Control of longitudinal speed of sound in SrCl2 (fluorite) by pressure

This section searches for the pressure that gives SrCl2 (fluorite) a longitudinal speed of sound of 4.490 km/s, with a tolerance of 0.020 km/s. All runs use PET-OMAD-S, as implemented in UPET. Calculations are available only at 0, 0.5, 1 and 1.5 GPa.

At 0 GPa, the first run yields 4.183 km/s.
Settings on only one side remain after the first run, at an extreme setting, returned a value that is too low. Running 1 GPa next gives 4.379 km/s.
A straight line through the last two runs reaches the target at about 1.57 GPa. The nearest available setting is 1.5 GPa, which gives 4.494 km/s.
The result lies within the tolerance, so the search stops here.